Calculations with r2SCAN (VASP) were used to establish which strain along [100] under uniaxial stress brings the volume per atom of MgZn2Te3 (Cm) to 30.421 Å³, with a tolerance of 0.020 Å³. At 0, +1, +2 and +3 %, and at no other setting, runs could be performed.

A value of 30.263 Å³ is obtained in the first run, at 0 %. The value obtained so far is too low. Since stretching a crystal usually gives it more volume, the next run uses +1 %, which gives 30.379 Å³.

Since the previous step helped but fell short, +2 % is tried next and gives 30.492 Å³. For the neighbouring settings +1 % and +2 %, the results lie on either side of 30.421 Å³, yet neither is close enough. The search therefore ends without a match. The nearest result, 30.379 Å³, belongs to +1 %, and a linear estimate puts the target at about +1.4 %.